## Finding the biaxial strain in the (010) plane that gives VCu3Se2S2 (Cmm2) a chosen in-plane stress

This section searches for the biaxial strain in the (010) plane that brings the in-plane stress of VCu3Se2S2 (Cmm2) to 1.6 GPa, to within 0.2 GPa, using PBE calculations in VASP 6.6.1. Only the settings -2.4, -1.2, +1.2 and +2.4 % are available for runs.

The result of the first run, at -1.2 %, is -0.9 GPa.
It is known that more stretching needs more tensile stress. As the value obtained so far is too low, the search moves to +2.4 %, and the result there is 1.7 GPa.
The target, 1.6 GPa, is reached within the tolerance, so the search ends.
By interpolation between the runs, the setting for exactly 1.6 GPa is about +2.26 %.